The biaxial strain in the (0001) plane at which the effective hole mass of Cs4Au6S5 (P31m) attains 2.34 mₑ, to within 0.02 mₑ, is to be determined. For this purpose, calculations are carried out with PBEsol using GPAW 26.7.0. The settings open to calculation are restricted to 0, +1.5, +3 and +4.5 %.

A first calculation is made at 0 %, giving 2.90 mₑ.
A value that is too high was obtained in the first run, which used the end point of the range of settings. The remaining settings all lie on one side of it, and +3 % is taken next. It gives 2.33 mₑ.
The tolerance is thereby met, and no further runs are needed.